I looked for the biaxial strain in the (10-10) plane at which MgZn8CdSe10 (P3m1) has a density of 5.26 g/cm³, allowing 0.01 g/cm³ either way, using PBEsol in GPAW. Runs are possible only at the following settings: -1.5, 0, +1.5 and +3 %.

The first run, at 0 %, gave 5.17 g/cm³.

It is known that stretching a crystal usually lowers its density. As the value was too low, the next run used −1.5 %, and the result was 5.26 g/cm³. As this is within the tolerance, no further runs were needed. The search took two runs in total.